We seek the pressure at which the density of Ba3ZrTi2O9 (Pmm2) equals 6.7 g/cm³ to within 0.1 g/cm³. The calculations use PET-MAD-S 1.6 as implemented in UPET. Runs are limited to 0, 4, 8 and 16 GPa, and no intermediate settings are available.

The first run, at 4 GPa, gives 6.2 g/cm³. Physically, pressure raises the density. As the value so far is too low, the next run was made with 8 GPa, which yields 6.3 g/cm³.

Since the last step moved toward the target but fell short, the next setting is 16 GPa, further along. The result is 6.6 g/cm³. With this, the target of 6.7 g/cm³ is met within the tolerance, and the search stops here.